# TaPbSe2 (P-6m2): pressure needed for a chosen lattice parameter c

The question is at which pressure the lattice parameter c of TaPbSe2 (P-6m2) comes to 9.37 Å, within 0.01 Å. It is settled by PBE calculations run in CP2K. The settings open to us are limited to 0, 1, 2, 3 and 4 GPa.

First run at 0 GPa gives 9.50 Å. Pressure usually shortens the lattice parameters. With the current value too high, that points to 2 GPa, which gives 9.41 Å.

A straight line through the last two runs reaches the target at about 2.9 GPa. The nearest available setting is 3 GPa, which gives 9.37 Å. Close enough to 9.37 Å, and the search stops here.

Full run list, in order:

\begin{tabular}{lr}
\hline
pressure (GPa) & c (Å) \\
\hline
0 & 9.50 \\
2 & 9.41 \\
3 & 9.37 \\
\hline
\end{tabular}